Finding the strain along [010] under uniaxial stress that gives WO3 (P2_1/c) a wanted volume per atom

At which strain along [010] under uniaxial stress does WO3 (P2_1/c) have a volume per atom of 13.855 Å³, within 0.030 Å³? To find out, we run PBE calculations in SIESTA at several settings. Calculations are available only at -4.5, -3, -1.5 and 0 %, so the answer has to be chosen from among these settings.

Starting at 0 %, the result is 13.980 Å³. We know that stretching a crystal usually gives it more volume. With the value so far too high, this tells us to continue with −1.5 %, and that run yields 13.861 Å³. The result agrees with 13.855 Å³ to within the tolerance, and no further runs are needed.